Target: a density of 6.748 g/cm³, within 0.050 g/cm³, among 10 crystals that contain tin. Candidates were calculated one by one with rev-vdW-DF2 in VASP 6.6.1.

The mean atomic mass is already known for each candidate:

| candidate | structure | mean atomic mass (u) |
|---|---|---|
| HfSnTe2Se2 | Pm | 118 |
| Sn3Te2Se | P-3m1 | 115 |
| CrSnTe3 | R-3 | 111 |
| GeSnBi4S8 | C2/m | 92 |
| WSnTe3Se | P3m1 | 127 |
| AuSn2SbTe5 | P3m1 | 133 |
| MgSnS2 | P-6m2 | 52 |
| SnPb3S4 | Pmm2 | 109 |
| SnPb3S4 | Pm | 109 |
| Sn2TeSe3 | P3m1 | 100 |

Earlier results for crystals that contain tin suggest that the density is mostly higher where the mean atomic mass is higher, and the search uses this as a guide. Starting with GeSnBi4S8, we obtain 6.081 g/cm³. Below the target, hence a higher mean atomic mass: Sn2TeSe3, with 100 u, gives 6.073 g/cm³. The result for Sn2TeSe3 moved away from the target, against the rule of thumb, so the mean atomic mass is not all that counts. The search continues. Since the value falls short, we chose CrSnTe3, with a higher mean atomic mass of 111 u, and obtained 6.239 g/cm³. That is too low, so next is a crystal with a higher mean atomic mass: HfSnTe2Se2, at 118 u. It gives 6.745 g/cm³. So this is the one, and the search is complete after four runs.